The search here runs through 10 films that contain aluminium, looking for an electron affinity of 2.0 eV within 0.1 eV. Each candidate is calculated in turn with PBE0@PBE, using GPAW 26.7.0. The structures themselves come from an earlier relaxation with r2SCAN.

The table below lists the band gap of each candidate, taken from earlier calculations.

| candidate | crystal structure | film | band gap (eV) |
|---|---|---|---|
| Al3As2P(110) | – | 12 Å, P at the surface | 2.34 |
| Al3SbAs2(110) | – | 12 Å, Sb at the surface | 1.71 |
| AlN(10-10) | P6_3/mmc | 17.2 Å | 3.74 |
| YAlO3(11-20) | R-3c | 10.5 Å | 6.53 |
| AlGa4InN6(010) | Cm | 9.8 Å | 3.58 |
| Ga3AlAs4(11-20) | P3m1 | 10.0 Å | 2.59 |
| Al4GaSb5(010) | Imm2 | 10.9 Å | 1.82 |
| Al2InP3(11-20) | P3m1 | 6.0 Å | 2.01 |
| Al2Si2O7(001) | C2/c | 8.8 Å | 7.19 |
| Al2Se3(010) | Cc | 6.7 Å | 3.69 |

A useful pattern holds for films that contain aluminium in earlier results: a larger band gap mostly comes with a smaller electron affinity.

The first candidate is Al2Se3(010), and its electron affinity comes out as 3.1 eV. Above the target, then. Next in line is YAlO3(11-20), chosen for its larger band gap of 6.53 eV, and it gives 1.7 eV. To bring the value up, a crystal with a smaller band gap is chosen: AlN(10-10), at 3.74 eV. It gives 2.0 eV. That matches the target of 2.0 eV, so this crystal is the one sought.